This section determines the pressure at which the shortest interatomic distance of Bi (Imma) reaches 3.09 Å, within 0.01 Å, using PBEsol calculations in the unnamed code. Calculations are available only at the settings 0, 0.3, 0.7, 1.5, 3, 5, 7.5 and 10 GPa.

At 5 GPa, the initial run gives 3.13 Å. Physical reasoning fixes the next step. The present value is too high, and pressure usually brings the atoms closer together, so the search continues with 7.5 GPa, giving 3.08 Å. With the result inside the tolerance, the search is complete after two runs. An interpolation between the runs gives about 7.000 GPa for a value of precisely 3.09 Å.